The task is to find a crystal with an elastic constant C12 of 148.2 GPa, within 5.0 GPa, among 10 crystals of three elements. Each candidate is calculated separately with PET-OMat-S in UPET.

The following table gives the volume per atom of the candidates. The values come from earlier calculations.

```
candidate          volume per atom (Å³)
Ti2AlAg (P4/mmm)                  16.64
AlGa2As3 (R3)                     23.71
Hf5CN4 (I4/m)                     11.85
BaGa4Au3 (P4/mmm)                 22.38
ZrVN2 (P4/mmm)                    10.75
NbAl3Ni2 (P4/mmm)                 13.59
Mg2Mn2N (P4/mmm)                  14.17
TaNbN (P3m1)                      13.73
Al10CoW (R-3)                     15.14
Na3NbSe4 (I-43m)                  26.67
```

Among crystals of three elements, a larger volume per atom has in earlier results mostly gone together with a lower elastic constant C12. The search draws on this tendency.

We begin with TaNbN, which gives 136.6 GPa. Too low a result points to a crystal with a smaller volume per atom. The choice is Hf5CN4, with 11.85 Å³. It yields 145.3 GPa. The result falls within the tolerance around the target. This crystal is therefore the one looked for, found after two runs.